We ask at which biaxial strain in the (001) plane the maximum atomic spin moment of VWO5 (Pmn2_1) reaches 0.695 μB, within 0.004 μB, and answer with PBEsol calculations in VASP 6.6.1. Here the calculation accepts only a few settings, namely -2.4, -1.2, 0, +1.2 and +2.4 %.

We start with -1.2 % and obtain 0.674 μB. We fall short of the target, but one point does not tell us which way to move. A second run at -2.4 % gives 0.637 μB. If we draw a straight line through the last two results, it hits the target near -0.5 %. At 0 %, the nearest setting, we obtain 0.680 μB. A straight line through the last two runs reaches the target at about +0.8 %. The nearest available setting is +1.2 %, which gives 0.693 μB. That value lies close enough to the target, 0.695 μB, and we stop after four runs.